### Finding the pressure that gives CoNiTe2 (P-3m1) a wanted minimum optical phonon frequency

We want the minimum optical phonon frequency of CoNiTe2 (P-3m1) to be 117.5 cm⁻¹, within 3.0 cm⁻¹, and vary the pressure to get there. The calculations use PBE in CP2K. Possible runs are restricted to the settings 0, 5, 10 and 20 GPa.

A first calculation at 0 GPa gives 111.3 cm⁻¹. First run: extreme setting, value too low. Only the settings on one side remain, so 10 GPa comes next. Result: 136.8 cm⁻¹. With the target between the values at 0 GPa and 10 GPa, the next calculation is at 5 GPa. It gives 127.6 cm⁻¹. Since 0 GPa and 5 GPa are adjacent settings and the target 117.5 cm⁻¹ lies between their results, the search cannot go further. Neither result is within the tolerance. The closer is 0 GPa, giving 111.3 cm⁻¹. A linear estimate between the two places the target at roughly 1.9 GPa.